The search covers 11 crystals of space group P4/mmm, with a longitudinal speed of sound of 5.95 km/s, within 0.10 km/s, as the aim. One candidate at a time is calculated with PET-MAD-S 1.6 in UPET.

For all candidates, the mean atomic mass is known in advance:

```
candidate   mean atomic mass (u)
VZn2Al                     52.17
ZnSnSeS                    73.78
TiNbAl6                    37.83
Cs2GeSnI6                 121.86
TaMoC2                     75.23
Cs2GeSnCl6                 66.99
Cs2GeSnBr6                 93.66
ZnSnTe2                   109.82
AgInTe2                   119.47
HgSnTeS                   119.74
CsGeI2Br                  107.85
```

The choice is guided by earlier results for crystals of space group P4/mmm, in which the longitudinal speed of sound is mostly lower where the mean atomic mass is higher.

The calculation for Cs2GeSnCl6, taken first, yields 3.53 km/s. This result is too low, so a crystal with a lower mean atomic mass is taken next: TiNbAl6, with a mean atomic mass of 37.83 u. It gives 7.64 km/s. The last two results, joined by a straight line, point to a mean atomic mass of about 49.82 u. Of the remaining crystals, VZn2Al, with 52.17 u, is closest and gives 5.91 km/s. This is the crystal in question, and no further candidates need be examined.